# Matching a wanted formation energy across crystals that contain zinc

Which of 14 crystals that contain zinc has a formation energy of -1.0761 eV/atom, within 0.1000 eV/atom? We calculate the formation energy for one candidate at a time, with LDA in Quantum ESPRESSO.

We already know the mean atomic mass for each candidate:

| candidate | structure | mean atomic mass (u) |
|---|---|---|
| ZnAg | CsCl type | 86.62 |
| ZnNi2O4 | spinel | 35.25 |
| ZnCdSe2 | P3m1 | 83.93 |
| ZnTe | NiAs type | 96.49 |
| ZnAl4Pt | I422 | 61.40 |
| K2Zn3TeN2 | P6/mmm | 53.74 |
| ScZnInO4 | R3m | 41.31 |
| Ba2ZnMoO6 | Fm-3m | 53.20 |
| ZnCd3O4 | Pm-3m | 58.33 |
| ZnSiN2 | R3m | 30.37 |
| Cs2ZnS2 | Ibam | 79.06 |
| Mg3ZnO4 | P3m1 | 25.29 |
| ZnHg6S7 | I-4m2 | 106.67 |
| TiZnMoO6 | Cm | 33.91 |

For crystals that contain zinc, earlier results link the two properties: when the mean atomic mass is higher, the formation energy is mostly higher. We choose candidates with this in mind.

First we calculate K2Zn3TeN2. We get -0.2814 eV/atom.

We need a lower value, so we move to a lower mean atomic mass. ZnSiN2 (R3m) has 30.37 u and gives -0.8214 eV/atom.

The result lies above the target. The next candidate needs a lower mean atomic mass. We take Mg3ZnO4 (25.29 u) and get -2.6123 eV/atom.

The search ends here without a match. The results so far and the search rule place the wanted mean atomic mass between 25.29 u and 30.37 u. No untried candidate falls in that range. The closest result is that of ZnSiN2 (R3m), with -0.8214 eV/atom.